The task is to find, among 9 crystals that contain tellurium, one with a formation energy of -0.37 eV/atom, give or take 0.04 eV/atom. Each candidate is calculated in turn with TPSS in VASP 6.6.1. Previous work has computed the mean nearest-neighbour distance for each candidate. The table collects these values.

| candidate | structure | mean nearest-neighbour distance (Å) |
|---|---|---|
| Zn4TeSe3 | P-43m | 2.5104 |
| Ge5Te3Se2 | R-3m | 2.9158 |
| Al2TeS2 | I4_1md | 2.3464 |
| CdTe | wurtzite | 2.8619 |
| CdPbTe2 | R-3m | 3.1145 |
| MgCdTeS | R3m | 2.6248 |
| Ga2TeSe | P4/mmm | 3.0170 |
| Sr2MgTeO6 | Fm-3m | 2.1197 |
| KLiTe | P4/nmm | 3.1025 |

The choice of candidates draws on a trend seen in crystals that contain tellurium. There, a larger mean nearest-neighbour distance mostly goes with a higher formation energy.

1. The first calculation is for MgCdTeS. It yields -0.83 eV/atom.
2. The result falls short. We turn to a crystal with a larger mean nearest-neighbour distance: CdTe, at 2.8619 Å. Its result is -0.41 eV/atom.

That makes this crystal the answer. It took two runs to find it.